**Tuning the volume per atom of MoN2 (P-6m2) by biaxial strain in the (0001) plane**

At which biaxial strain in the (0001) plane does the volume per atom of MoN2 (P-6m2) reach 9.64 Å³, within 0.02 Å³? We answered this with calculations using r2SCAN in VASP. The available runs are restricted to 0, +0.75, +1.5 and +2.25 %, and intermediate settings were not computed.

The first run, at 0 %, gives 9.48 Å³.
The value so far is too low, and since stretching a crystal usually gives it more volume, the next run moved to +1.5 %, which gave 9.72 Å³.
A straight line through the last two runs reaches the target at about +1.00 %. The nearest available setting is +0.75 %, which gives 9.60 Å³.
The search ends without a match. The settings +0.75 % and +1.5 % are neighbours, and the target of 9.64 Å³ falls between their results, yet both miss the tolerance. The closest result, 9.60 Å³, comes from +0.75 %. Interpolating linearly between the two suggests about +1.00 %.